We look for an elastic constant C44 of 71.94 GPa, within 4.00 GPa, among 10 crystals that contain niobium. Each candidate gets its own PET-OMat-S calculation in UPET. The formation energy of every candidate has been calculated before. These values appear in the table.

```
candidate,formation energy (eV/atom)
ZrHf4NbN6 (P3m1),-1.680
NbCu3Se4 (I-42m),-0.349
HfNbSiC (P4/mmm),-0.098
NbAlC2 (P6_3mc),0.075
ZrNb5CN5 (P3m1),-1.056
Nb8AlNi2Si (P422),-0.259
ScNbGe2Te2 (P4mm),-0.590
Ta4NbC4 (I4/m),-0.671
Ta2NbP3 (P-62c),-0.354
Nb2SiN3 (P-3m1),-0.681
```

For crystals that contain niobium, formation energy and elastic constant C44 mostly move in opposite directions in earlier results. A higher formation energy thus points to a lower elastic constant C44. This rule is limited to crystals that contain niobium.

The search begins with NbCu3Se4. The result is 18.11 GPa. Below target. We move to a lower formation energy and calculate ZrNb5CN5, at −1.056 eV/atom. This gives 137.42 GPa. A straight line through the last two results puts the target at a formation energy of about −0.668 eV/atom. Of the remaining candidates, Ta4NbC4 comes nearest, at −0.671 eV/atom. It gives 141.97 GPa. Ta4NbC4 does not follow the rule of thumb. Its result lies further from the target. The formation energy is clearly not the only factor, and the search goes on. Since the result is too high, the next choice is Ta2NbP3, with a higher formation energy of −0.354 eV/atom. The calculation gives 71.36 GPa. The result matches the target within the tolerance. The search ends with this crystal after four runs.